PBEsol calculations in VASP are used to identify, among 11 oxygen-doped crystals, a crystal whose change in volume per atom equals 2.8 % within 0.1 %. One candidate is calculated at a time.

Values of the distance to the site's neighbours from earlier calculations are given below for all candidates.

| candidate | crystal structure | defect | mean distance to neighbours (Å) |
|---|---|---|---|
| TiTaWN3 | P3m1 | O-doped, cell of 24 atoms | 2.2245 |
| ScInN2 | P4/mmm | O-doped, cell of 32 atoms | 2.3377 |
| Zr4Al2CN | P-3m1 | O-doped, cell of 32 atoms | 2.2782 |
| In3P2N | Pm | O-doped, cell of 24 atoms | 2.3050 |
| Al2PN | P3m1 | O-doped, cell of 36 atoms | 2.1749 |
| Sc5InN6 | Cmmm | O-doped, cell of 24 atoms | 2.2990 |
| GaAl3N4 | Pm | O-doped, cell of 32 atoms | 1.9808 |
| Na2Mn2AsP | P4mm | O-doped, cell of 24 atoms | 1.9559 |
| Al3Ga2InN6 | Cm | O-doped, cell of 36 atoms | 2.0513 |
| YSc3AlN5 | Cm | O-doped, cell of 30 atoms | 2.3041 |
| AlBN2 | Pm | O-doped, cell of 32 atoms | 1.6751 |

The choice of candidates is guided by earlier results for oxygen-doped crystals, in which those with a larger distance to the site's neighbours mostly show a smaller change in volume per atom. O-doped In3P2N is calculated first and gives 1.0 %. Since this result is too low, a crystal with a smaller distance to the site's neighbours is selected next: O-doped Na2Mn2AsP, with 1.9559 Å, which gives 1.3 %. As the result is too low, O-doped AlBN2 is calculated next, its distance to the site's neighbours of 1.6751 Å being smaller. It yields 2.8 %. With this value, the target of 2.8 % is reached, and this crystal was taken as the answer after three runs.